Finding the biaxial strain in the (0001) plane that gives InN (wurtzite) a target maximum zone-centre phonon frequency without LO shift

For InN (wurtzite), find the biaxial strain in the (0001) plane that gives a maximum zone-centre phonon frequency without LO shift of 535.06 cm⁻¹, to within 0.80 cm⁻¹. You compute each setting with MACE-MPA-0 in MACE. For this task, you pick your runs from 0, +0.5, +1 and +1.5 % and from nothing else.

You start at 0 % and obtain 550.25 cm⁻¹. The first value is too high, and the setting behind it already lies at the edge of the range. The remaining candidates all lie on one side, and +0.5 % comes next. It yields 545.01 cm⁻¹.

A straight line through the last two runs reaches the target at about +1.45 %. The nearest available setting is +1.5 %, which gives 534.98 cm⁻¹. With this result the search is complete.